# Target in-plane stress for Hg4Se3S (P3m1): search over biaxial strain in the (0001) plane

Task: find the biaxial strain in the (0001) plane at which the in-plane stress of Hg4Se3S (P3m1) reaches 1.153 GPa, within 0.200 GPa. Each run calculates the in-plane stress with AM05 in SIESTA. The available settings are -2.4, -1.2, +1.2 and +2.4 %. Runs at other settings are not possible.

At -1.2 %, the first calculation gives -1.227 GPa. So far the value is too low. Given that more stretching needs more tensile stress, +2.4 % is run next and produces 2.453 GPa. Drawing a straight line through the last two runs puts the target at about +1.1 %. The run at +1.2 %, nearest to it, gives 1.264 GPa. The tolerance is met, which completes the search after three runs.